## Looking through crystals of space group R-3 for a given formation energy

Using PBE in VASP, we calculate the formation energy of 10 crystals of space group R-3 one at a time until one comes to -2.5401 eV/atom, within 0.1000 eV/atom. The mean atomic mass needs no new calculation. The values for all candidates are these:

| candidate | mean atomic mass (u) |
|---|---|
| CdFe2Sb2P6O24 | 29.64 |
| Mo6SnS8 | 63.39 |
| Sc3GaO6 | 30.06 |
| Ba2ZnB6O12 | 28.42 |
| TmNi6Te6Se2 | 96.31 |
| La2ZnSnO6 | 55.79 |
| LiMnPO4 | 22.41 |
| SmFe6S8 | 49.46 |
| Al7Ga6Co13 | 52.82 |
| Li3VF6 | 18.57 |

For crystals of space group R-3, earlier results suggest that the formation energy is mostly higher where the mean atomic mass is higher. We let this guide the search. Starting with Li3VF6, we get -2.9226 eV/atom. To bring the result up, we choose Ba2ZnB6O12, whose mean atomic mass is higher at 28.42 u. The calculation gives -2.5135 eV/atom. This crystal meets the target of -2.5401 eV/atom within the tolerance, which ends the search after two runs.